## Which of the crystals with the Heusler structure that contain iridium has the desired lattice parameter a?

Our goal is a lattice parameter a of 5.89 Å, within 0.01 Å, and the candidates are 8 crystals with the Heusler structure that contain iridium. Each is calculated separately with PET-OMat-S using UPET 0.3.1.

The following table gives the known mean atomic mass of each candidate.

```
candidate,mean atomic mass (u)
LiIn2Ir,107.2
TaAgIr2,168.3
Al2FeIr,75.5
LiGa2Ir,84.7
MgIr2Ge,120.3
Al2RhIr,87.3
NbCo2Ir,100.7
LiAl2Ir,63.3
```

For crystals with the Heusler structure that contain iridium, earlier results suggest that the mean atomic mass and the lattice parameter a tend to rise together: a higher mean atomic mass mostly comes with a larger lattice parameter a. This guides the choice of candidates.

We start with MgIr2Ge, for which the calculation gives 6.15 Å.

Being above the target, the result points toward a lower mean atomic mass, so we calculate Al2FeIr (75.5 u) and find 5.90 Å.

With that, the search is over, since this crystal matches the target within the tolerance after two runs.